For Y2InN3 (P-3m1), the pressure is sought at which the maximum zone-centre phonon frequency without LO shift comes to 617.25 cm⁻¹ (within 3.00 cm⁻¹). Calculations with r2SCAN in the unnamed code were used for this. The available settings are limited to 0, 5, 10 and 15 GPa.

The initial run was done at 10 GPa and yields 611.17 cm⁻¹. Because the value lies below the target and the direction is unknown after one run, a run at 5 GPa followed. It gives 594.74 cm⁻¹. The direction was wrong. At 15 GPa, on the other side, 626.22 cm⁻¹ is obtained. No available setting reaches the target of 617.25 cm⁻¹ within tolerance. It is bracketed by the neighbouring settings 10 GPa and 15 GPa, of which 10 GPa is closer, with 611.17 cm⁻¹. From a straight line between the two results, the target would be met at about 12.0 GPa.